Which of these 13 crystals that contain tin reaches an effective hole mass of 1.7 mₑ, within 0.1 mₑ? We find out by running r2SCAN+rVV10 in VASP 6.6.1 on one candidate after another. The structures used here had already been relaxed with r2SCAN.

For reference, these are the band gaps of the candidates from earlier calculations.

\begin{tabular}{lr}
\hline
candidate & band gap (eV) \\
\hline
TiSnPb2O6 (P4/mmm) & 2.2 \\
HfSnS4 (I-4) & 1.9 \\
SiGe2SnO8 (Pmmm) & 2.5 \\
HfSi2Ge4SnO16 (Cm) & 2.9 \\
ZnSnO3 (R32) & 1.8 \\
WSnO4 (P2\_13) & 3.8 \\
Ca2SnPbO6 (Fm-3m) & 0.8 \\
SnSiO4 (I4\_1md) & 3.2 \\
Si3Ge5SnPb (P1) & 0.5 \\
CsSnI2Br (P4/mmm) & 0.4 \\
HfSnO4 (P-42\_1m) & 3.3 \\
Si2SnN4 (Imma) & 2.3 \\
Zr3SnPb2O9 (P4/mmm) & 2.5 \\
\hline
\end{tabular}

Earlier results for crystals that contain tin show that those with a larger band gap mostly have a larger effective hole mass. We use this to guide the choice.

1. The first candidate, HfSnS4, comes out at 1.2 mₑ.
2. Below the target, so we choose Si2SnN4, whose band gap of 2.3 eV is larger, and obtain 0.6 mₑ.
3. This goes against the rule of thumb: Si2SnN4 takes us further from the target. The band gap is only part of the story, so we keep looking. Since the result is below the target, we pick HfSnO4, with a larger band gap of 3.3 eV. Result: 1.7 mₑ.

This crystal meets the target, and we stop after three runs.